At what pressure does ZrTi3Si2Ge2 (Pm) have a lattice parameter b of 3.6593 Å, to within 0.0050 Å? I find out with calculations in CP2K, using PBE. Only the settings 0, 4, 8, 12 and 16 GPa are open to calculation.

A first calculation at 4 GPa yields 3.6690 Å. I next try 8 GPa, because the current value is too high and pressure usually shortens the lattice parameters. The run gives 3.6427 Å. Since the settings 4 GPa and 8 GPa are adjacent and bracket 3.6593 Å without either coming within the tolerance, no setting satisfies the target. I take 4 GPa, with 3.6690 Å, as the closest result. Linear interpolation between the two suggests about 5.5 GPa.